The question is which of 9 crystals that contain iron has a net spin moment per atom of 1.871 μB, within 0.050 μB. The net spin moment per atom is calculated with r2SCAN in VASP 6.6.1, for one candidate at a time. These calculations start from structures relaxed with PBE.

Below, the density of states near the Fermi level of each candidate is given. All values stem from earlier calculations.

```
candidate,structure,DOS within 0.2 eV of the Fermi level (states/eV per atom)
MnFeNi3Pt3,P-4m2,0.423
Fe3Pd2,I4/mmm,0.637
FePdB2,Amm2,0.384
CrFeBSb,Pmn2_1,0.400
Fe4As,P-43m,0.938
Fe2Co7Pt,P3m1,0.828
MnFe6Pt,Cmmm,0.560
FeNi3,Cu3Au type,0.600
FeB,Cmcm,0.497
```

Earlier results for crystals that contain iron show that those with a higher density of states near the Fermi level mostly have a larger net spin moment per atom. This guides the choice. First, FeB is calculated. The result is 0.929 μB. This falls short of the target. The next crystal, Fe2Co7Pt, has a higher density of states near the Fermi level of 0.828 states/eV per atom. Its result is 1.836 μB. That matches the target. No further crystal needs to be checked.